The goal is the share of Sn replaced by Pb that brings the lattice parameter b of SiGeSn (Cm) to 4.2070 Å, with a tolerance of 0.0030 Å. The runs use PBEsol in GPAW 26.7.0. We can run calculations only at 0, 25, 50, 75 and 100 %.

Starting at 100 %, the calculation gives 4.2197 Å. The first run uses a setting at the end of the available range and gives a value that is too high. Only settings on one side remain, so the next run uses 50 %, which gives 4.1881 Å.

A straight line through the last two runs reaches the target at about 80 %. The nearest available setting is 75 %, which gives 4.2070 Å. With the result inside the tolerance around the target of 4.2070 Å, the search finishes after three runs.

The table below lists all runs described above in the order in which they were made.

| share replaced (%) | b (Å) |
|---|---|
| 100 | 4.2197 |
| 50 | 4.1881 |
| 75 | 4.2070 |